We calculate the refractive index at 193 nm of CdS (rock salt) with r2SCAN in VASP at several values of the share of Cd replaced by Hg until it equals 1.61 within 0.02. The available settings are 0, 25, 50, 75 and 100 %, and no others.

The run at 75 % comes out at 1.23. Too low, and one run shows no direction, so a second run follows at 100 %: 1.14. The last step led away from the target. The other side, at 50 %, gives 1.32. Right direction, not far enough, so 25 % is next: 1.47. Drawing a straight line through the last two results gives roughly 2 %. The closest setting, 0 %, yields 1.60. The result is close enough to 1.61, so the search is complete after five runs.